**Search over strain along [100] under uniaxial stress for the target band gap of GeSnTeSe (Pmn2_1)**

The goal is the strain along [100] under uniaxial stress that brings the band gap of GeSnTeSe (Pmn2_1) to 0.556 eV, with a tolerance of 0.004 eV. The runs use GLLB-SC in GPAW 26.7.0. All calculations use structures relaxed beforehand with rev-vdW-DF2. Our setup supports runs at -0.75, 0, +0.75 and +1.5 % only.

At 0 %, the first calculation yields 0.602 eV. The value lies above the target. A single run gives no direction, so we try +1.5 % next and obtain 0.638 eV. We turn back and run at −0.75 %, on the other side, which gives 0.556 eV. The target of 0.556 eV is met within the tolerance, so no further run is needed.